Using r2SCAN in VASP, we search for the strain along [0001] under uniaxial stress at which Mg2Zn2CdO5 (R3m) has a uniaxial stress of -4.93 GPa, to within 0.60 GPa. Calculations are available only at -3, -1.5, +1.5 and +3 %.

The calculation at +1.5 %, the starting point, gives 2.87 GPa. It is known that more stretching needs more tensile stress. As the result was too high, the search moved to -1.5 % and obtained -2.78 GPa. The linear estimate from the last two runs places the target near -2.6 %. We run at -3 %, the closest available setting, and obtain -5.31 GPa. This result lies within the tolerance, which ends the search after three runs.

The table below lists every run described above, in chronological order.

| strain (%) | uniaxial stress (GPa) |
|---|---|
| 1.5 | 2.87 |
| -1.5 | -2.78 |
| -3 | -5.31 |